Using AM05 in VASP 6.6.1, we calculate the density of states near the Fermi level of 10 crystals that contain lanthanum one by one until we find a density of states near the Fermi level of 0.38 states/eV per atom within 0.03 states/eV per atom. The structures used here were not relaxed with the same method: they had been relaxed with PBEsol beforehand.

As a guide we use the mean atomic mass, known for all candidates and listed below.

```
candidate,structure,mean atomic mass (u)
La2ZrCoO6,P4/mmm,52.4
LaAl2PbO6,R32,49.6
CsLaTi2Se6,P-6m2,84.1
La2HfCoO6,P4/mmm,61.1
LaPt5,P6/mmm,185.7
LaTi2PbO6,R32,53.8
LaNbCoAu,Amm2,121.9
LaHfCoAu,Amm2,143.3
LaTaCd2N4,I-4m2,75.1
RbLaTi2S6,P4/mmm,51.2
```

Earlier results for crystals that contain lanthanum show that those with a higher mean atomic mass mostly have a higher density of states near the Fermi level. We use this to decide which candidate to try next.

1. The first calculation, for La2ZrCoO6, gives 0.18 states/eV per atom.
2. As the value falls short of the target, the next candidate is chosen with a higher mean atomic mass. This is CsLaTi2Se6 (84.1 u), which yields 0.37 states/eV per atom.

This crystal matches the target of 0.38 states/eV per atom, and the search ends after two runs.